The density of 10 crystals of space group I-4m2 that contain oxygen is calculated one candidate after another with AM05 in SIESTA, until one is within 0.20 g/cm³ of 6.07 g/cm³.

The mean atomic mass of each candidate is already known and is listed below.

| candidate | mean atomic mass (u) |
|---|---|
| TiSnO4 | 38.4 |
| TiSiO4 | 23.3 |
| Ag2PdSnO4 | 63.1 |
| TiGeO4 | 30.7 |
| NaLu2CuO4 | 62.6 |
| NbAlO4 | 30.6 |
| ZrTiO4 | 33.8 |
| Ag2PdPbO4 | 74.2 |
| Zn4CdO5 | 45.4 |
| ScTaO4 | 48.3 |

The choice was guided by earlier results for crystals of space group I-4m2 that contain oxygen, in which a higher mean atomic mass mostly comes with a higher density.

The search begins with Ag2PdPbO4, which gives 9.17 g/cm³. Since the value is too high, the next candidate should have a lower mean atomic mass. ScTaO4 (48.3 u) is chosen and gives 6.12 g/cm³. The search ends here, as this crystal fits the target. In total, two runs were made.